The aim is to find, among 10 crystals of space group P31m that contain nitrogen, one whose mean nearest-neighbour distance is 2.6017 Å to within 0.0300 Å. Each candidate is calculated in turn with MACE-MPA-0, using MACE.

The table below lists the mean atomic mass of each candidate, which is already known.

```
candidate      mean atomic mass (u)
Al2Ga3InSb3N3                  65.4
Cd2BiTe6N                     121.3
Al3B3Sb2PN3                    35.8
ScAl2B3N6                      17.9
YSc3Ga3In2N9                   43.8
In6Sb5N                       109.3
In6PN5                         65.8
Al5GaN6                        24.1
ZrAlN                          44.1
ZrTaN                          95.4
```

In earlier results for crystals of space group P31m that contain nitrogen, the ones whose mean atomic mass is higher mostly have a mean nearest-neighbour distance that is larger, so the mean atomic mass is a useful guide here.

1. The search begins with Al3B3Sb2PN3. Its mean nearest-neighbour distance is 1.8154 Å.
2. Too low a value calls for a higher mean atomic mass. The candidate Cd2BiTe6N, with 121.3 u, is calculated next and gives 2.6207 Å.

That fits the target of 2.6017 Å, so this crystal is the answer.